Which of 11 crystals that contain molybdenum has a formation energy of -0.3349 eV/atom, within 0.0300 eV/atom? To answer this, r2SCAN+D3(BJ) calculations in VASP 6.6.1 were run for one candidate at a time. Earlier calculations had already given the mean nearest-neighbour distance for every candidate. These values are shown in the table.

```
candidate	structure	mean nearest-neighbour distance (Å)
ReMoSe4	Cm	2.5039
WMoS4	Cm	2.4004
ZrMoS4	Cm	2.4473
TiMo3S8	P-6m2	2.4054
NbMo3Se3S5	P3m1	2.4601
WMo3Se8	Pm	2.5361
VMo3Te4S4	Pm	2.4996
W3MoTe6S2	Pm	2.5883
TaMoTe2S2	P-6m2	2.5962
TaMo3S8	Pmm2	2.4115
W2Mo2Te3Se4S	Pm	2.5432
```

The choice of candidates followed a trend seen in earlier results for crystals that contain molybdenum: where the mean nearest-neighbour distance was larger, the formation energy was mostly higher as well.

1. For TiMo3S8, the first candidate, the result was -1.1318 eV/atom.
2. Too low. A larger mean nearest-neighbour distance was sought, and W3MoTe6S2, at 2.5883 Å, gave -0.3432 eV/atom.

This crystal met the target, so the search stopped here.